LDA calculations in Quantum ESPRESSO locate the biaxial strain in the (0001) plane that gives NiAs (NiAs type) a volume per atom of 13.92 Å³, within 0.02 Å³. The available runs cover 0, +0.75, +1.5 and +2.25 % and no settings in between.

At 0 %, the first run yields 13.58 Å³.

The current result is too low, and stretching a crystal usually gives it more volume. The search therefore tries +0.75 % next and obtains 13.69 Å³.

The straight line through the two latest runs hits the target at about +2.32 %. We take +2.25 %, the nearest setting, and obtain 13.91 Å³.

The result lies within the tolerance, which ends the search after three runs.